Identification of a crystal with a given surface energy among films that contain ruthenium

Among 8 films that contain ruthenium, one with a surface energy of 2.1 J/m², within 0.1 J/m², was sought. The surface energy was calculated for one candidate at a time with VASP at the PBE level.

From earlier calculations, the following values of mean nearest-neighbour distance are available for the candidates.

| candidate | crystal structure | film | mean nearest-neighbour distance (Å) |
|---|---|---|---|
| ScTaRu2Si2(100) | Pmn2_1 | 6.0 Å | 2.4727 |
| Al2CoRu(110) | Heusler | 4.1 Å | 2.5172 |
| VRuO4(010) | Cmmm | 10.0 Å | 1.8810 |
| MnRuP2(010) | Pmc2_1 | 12.2 Å | 2.2546 |
| Ni2Ru2SiGe(11-20) | P3m1 | 6.2 Å | 2.4272 |
| NiRuSiGe(001) | P2_1 | 4.8 Å | 2.3326 |
| IrRu(11-20) | R-3m | 9.5 Å | 2.6286 |
| AlRu(110) | CsCl type | 4.2 Å | 2.5766 |

For films that contain ruthenium, it was found earlier that the surface energy is mostly higher where the mean nearest-neighbour distance is larger. This trend is used in selecting candidates. The search was started with IrRu(11-20). Its surface energy was found to be 2.9 J/m². A result above the target was obtained, so NiRuSiGe(001) was selected, having a smaller mean nearest-neighbour distance of 2.3326 Å. The calculation gave 1.5 J/m². Drawing a straight line through the previous two results pointed to a mean nearest-neighbour distance of about 2.4595 Å. Among those left, ScTaRu2Si2(100) (2.4727 Å) was closest. Its result was 2.3 J/m². A linear estimate from the last two results placed the target at a mean nearest-neighbour distance of about 2.4377 Å. The nearest candidate left was Ni2Ru2SiGe(11-20) (2.4272 Å), which gave 1.6 J/m². The search was ended without a match. From the results obtained so far and the rule by which the search was guided, the mean nearest-neighbour distance of the wanted crystal is expected to lie between 2.4272 Å and 2.4727 Å, but none of the untried candidates falls in that interval. The closest result was obtained for ScTaRu2Si2(100), with 2.3 J/m².